Band gap as a criterion for choosing among crystals of space group R3m that contain sulfur

Calculations with PBE in CP2K are made, one candidate after another, to find which of 9 crystals of space group R3m that contain sulfur reaches a band gap of 0.80 eV within 0.05 eV. For each of the candidates, the formation energy is already known from previous calculations and is shown below.

```
candidate    formation energy (eV/atom)
CdSnTeS                         -0.3435
Cd3PbS4                         -0.5487
CdHg4S5                         -0.2731
Zn3Cd2Se2S3                     -0.6817
NaCrSeS                         -0.9418
KCrSeS                          -0.9464
MgPbSeS                         -0.8803
Sn4SeS7                         -0.3239
ZnS                             -0.8126
```

Earlier results for crystals of space group R3m that contain sulfur show that those with a higher formation energy mostly have a smaller band gap. This guides the choice of candidates.

NaCrSeS is calculated first and gives 1.00 eV.

A higher formation energy is called for, as the last value was too high. For MgPbSeS, with a formation energy of -0.8803 eV/atom, the calculation gives 0.77 eV.

Since this result is within the tolerance, the crystal in question is the one looked for.